# Biaxial strain in the (001) plane required for a target density in Nb4N3 (I4/mmm)

At which biaxial strain in the (001) plane does the density of Nb4N3 (I4/mmm) come to 8.292 g/cm³, within 0.020 g/cm³? Calculations with PBEsol in VASP answer this. Runs are possible at 0, +1, +2 and +3 % and at no other setting.

The first run, at +3 %, gives 8.049 g/cm³.

So far the result is too low. It is known that stretching a crystal usually lowers its density, and this points to +1 % as the next setting. That run gives 8.298 g/cm³.

That result is close enough to 8.292 g/cm³, and the search stops.